This search concerns Ti5C2N3 (R-3m). We want the biaxial strain in the (0001) plane at which its volume per atom is 9.465 Å³, within 0.020 Å³. All runs use MS2 in VASP. Only the settings -3, -2, -1 and 0 % can be used for the runs.

We start at 0 %. The result is 9.730 Å³. The current value is too high. Because stretching a crystal usually gives it more volume, the next setting is -1 %. This run gives 9.590 Å³. We draw a straight line through the last two results. It meets the target at about -1.9 %. We run at -2 %, the closest setting we have, and get 9.452 Å³. That meets the target of 9.465 Å³. No more runs are needed.